At which thickness of a film with (001) faces does the electron affinity of ScN (rock salt) reach 2.884 eV, within 0.040 eV? We answer this with HSE06 calculations in Quantum ESPRESSO. All structures come from a prior relaxation with PBE. The workflow accepts only 4.5, 6.8, 9 and 11.3 Å as settings, so the answer has to come from this list.

The first run, at 11.3 Å, gives 3.098 eV. Our first run sits at an extreme setting, and its value comes out too high. Only settings on one side remain, so we try 6.8 Å next, which gives 2.887 eV. This lies within the tolerance, so the search stops here after two runs.